This search looked for a crystal among 12 crystals that contain tellurium with a mean nearest-neighbour distance of 3.07 Å, within 0.02 Å. The mean nearest-neighbour distance was computed one candidate at a time, with MS-B86bl in VASP. The table below gives the mean atomic mass of every candidate, which was known before the search.

| candidate | structure | mean atomic mass (u) |
|---|---|---|
| SnPbTeSe | Pc | 133.12 |
| Zn3Te2Se | Imm2 | 88.39 |
| Bi2Te3 | R-3m | 160.15 |
| SnPbTeSe | Pm | 133.12 |
| SnPbTe2 | R3m | 145.28 |
| CdTe | zinc blende | 120.00 |
| GeBi2Te2Se2 | R-3m | 129.10 |
| CdTe | rock salt | 120.00 |
| Hg3Te2Se | Imm2 | 155.99 |
| TeO3 | R-3c | 43.90 |
| Sn3Te2Se | I4/mmm | 115.05 |
| GaTe | rock salt | 98.66 |

Earlier results for crystals that contain tellurium showed that those with a higher mean atomic mass mostly had a larger mean nearest-neighbour distance, and this was used to guide the choice of candidates.

For the first candidate, Zn3Te2Se, the mean nearest-neighbour distance was 2.54 Å.

Since the result was below the target, I moved to a higher mean atomic mass and took SnPbTe2 (145.28 u). This gave 3.08 Å.

This crystal was therefore the one sought, found after two runs.